Band gap across crystals of three elements

Question: which of 12 crystals of three elements has a band gap of 1.36 eV, within 0.10 eV? We calculate the band gap one candidate at a time, using HLE17 in VASP. The crystal structures were relaxed beforehand with r2SCAN.

We list the mean atomic mass of each candidate, which is already known.

```
candidate  structure  mean atomic mass (u)
Ga2PN         Pmc2_1                  46.1
ZnPbP2         P-4m2                  83.6
MgCN2       P6_3/mmc                  16.1
TaSi4C5         P3m1                  35.3
Ga3As2N       Cmc2_1                  62.2
B2PN          Pmc2_1                  16.7
Au2GeTe3        Imm2                 141.6
ZrTiO4        Pmc2_1                  33.8
B2AsN             Cm                  27.6
Au3BiTe4        C2/m                 163.8
Al2PN         Pmc2_1                  24.7
Sr6GeO8        Fm-3m                  48.4
```

Earlier results for crystals of three elements show a trend. Those with a higher mean atomic mass mostly have a smaller band gap. We use this to guide the choice.

The search begins with B2AsN, which gives 0.00 eV. This is too low. So we pick a crystal with a lower mean atomic mass: B2PN, at 16.7 u. It gives 1.96 eV. The result is above the target. The next candidate should have a higher mean atomic mass. We take Al2PN, whose mean atomic mass is 24.7 u, and get 1.30 eV. This is the crystal the search was after. It took three runs to find it.